Finding a crystal with a chosen minimum direct gap among crystals that contain carbon

Among 10 crystals that contain carbon, which one reaches a minimum direct gap of 3.51 eV, within 0.10 eV? We calculate the minimum direct gap with SCAN in GPAW 26.7.0, candidate by candidate. These calculations use structures that were relaxed with PBEsol.

We already know the mean atomic mass of every candidate. It is listed below:

| candidate | structure | mean atomic mass (u) |
|---|---|---|
| HfSiC2 | P3m1 | 57.6 |
| SnC | wurtzite | 65.4 |
| SiC | P3m1 | 20.0 |
| ZrSiC2 | P3m1 | 35.8 |
| TiSiC2 | P-4m2 | 25.0 |
| SiC | wurtzite | 20.0 |
| TiSiC2 | P3m1 | 25.0 |
| HfSiC2 | P6_3mc | 57.6 |
| KCNO | R3m | 20.3 |
| NbInC2 | P6_3mc | 57.9 |

Earlier results on crystals that contain carbon help here. Where the mean atomic mass is higher, the minimum direct gap is mostly smaller. The next candidate is chosen on this basis.

We calculate HfSiC2 (P6_3mc) first. Its minimum direct gap is 1.37 eV.

We are below the target. We pick a crystal with a lower mean atomic mass. That is ZrSiC2, with 35.8 u, and it gives 0.96 eV.

The rule of thumb does not hold for ZrSiC2. Its result moved away from the target. Clearly, the mean atomic mass is not the only factor. We are below the target. We pick a crystal with a lower mean atomic mass. That is SiC (P3m1), with 20.0 u, and it gives 3.54 eV.

This is the crystal we wanted. No further candidates are needed.